The question is at which isotropic strain the volume per atom of PtSe2 (CdI2 type) reaches 17.6 Å³, within 0.1 Å³. I answered it with PBEsol calculations in the unnamed plane-wave code. We can only run the calculations at -3, -2.5, -2, -0.5, 0, +0.5, +1, +1.5, +2, +2.5 and +3 %.

Starting at 0 % gives 18.7 Å³.

The value so far is too high. Since a stretched lattice has more volume per atom, the next run was -2 %, which gave 17.6 Å³. This lies within the tolerance of the target, which ends the search.